AlGaInN3 (P3m1): transverse strain as controlled by strain along [0001] under uniaxial stress

Using PBEsol in Quantum ESPRESSO 7.5, the strain along [0001] under uniaxial stress was adjusted from run to run to bring the transverse strain of AlGaInN3 (P3m1) to 0.301 %, within 0.050 %. The available settings are limited to -2.4, -1.2, +1.2 and +2.4 %.

A first calculation at +2.4 % returns −0.498 %. It is known that a crystal that is stretched in one direction usually shrinks across it. As the value at this point was too low, +1.2 % was chosen next and returned −0.260 %. From a linear estimate the target should lie at roughly −1.6 %. The run is made at −1.2 %, the closest available setting, and returns 0.294 %. That lies close enough to 0.301 %, and the search stops after three runs.

For reference, the runs are summarised below in the order in which they were performed.

| strain (%) | transverse strain (%) |
|---|---|
| 2.4 | −0.498 |
| 1.2 | −0.260 |
| −1.2 | 0.294 |